Finding the biaxial strain in the (10-10) plane that gives Ti (hcp) a target in-plane stress

At what biaxial strain in the (10-10) plane does the in-plane stress of Ti (hcp) come to 4.00 GPa, within 0.40 GPa? To find out, we ran EAM calculations in LAMMPS at several settings. Runs are only possible at the following settings: -2.4, -1.2, +1.2 and +2.4 %.

Starting from −2.4 %, the result is −4.80 GPa.

Our current value is too low. Physics points the way here: more stretching needs more tensile stress. Following that, we moved to −1.2 % and obtained −2.31 GPa.

From a straight line through the previous two points, the target should lie at roughly +1.8 %. Running at the nearest setting, +2.4 %, gives 3.84 GPa.

With that, the result sits within the tolerance of the target, and the search closes after three runs.